Selection of a crystal by shortest interatomic distance from crystals of two elements

This search runs through 9 crystals of two elements one at a time, calculating the shortest interatomic distance with r2SCAN in the unnamed plane-wave code, until one gives 1.924 Å within 0.070 Å.

Candidates, with their mean atomic mass as already known:

| candidate | structure | mean atomic mass (u) |
|---|---|---|
| V2O3 | corundum | 30 |
| CsBr | CsCl type | 106 |
| BN | wurtzite | 12 |
| Cs3Bi | Fm-3m | 152 |
| HfO2 | P4_2/nmc | 70 |
| FeSi | P2_13 | 42 |
| AsP | rock salt | 53 |
| Mo3Si | Pm-3n | 79 |
| BP | zinc blende | 21 |

Earlier results for crystals of two elements show that those with a higher mean atomic mass mostly have a larger shortest interatomic distance. This guides the choice of candidates. The first candidate is FeSi. Its shortest interatomic distance comes out as 2.257 Å. Too high. A crystal with a lower mean atomic mass is chosen, BP (21 u), and gives 1.964 Å. This crystal is the one sought, and the search stops after two runs.